**Biaxial strain in the (001) plane needed for a given density in PbTe (rock salt)**

Runs with PBEsol in VASP are used to find the biaxial strain in the (001) plane at which PbTe (rock salt) reaches a density of 8.525 g/cm³. A deviation of up to 0.050 g/cm³ is accepted. Calculations can be done for -3, -1.5, 0, +1.5 and +3 % and for no other setting.

The search begins with a run at 0 %, which gives 8.312 g/cm³. The current value is too low. The next setting follows from physics, because stretching a crystal usually lowers its density. We choose -1.5 %. It yields 8.558 g/cm³.

The result lies within the tolerance. No further runs are needed. By interpolation, the value would be exactly 8.525 g/cm³ at about -1.30 %.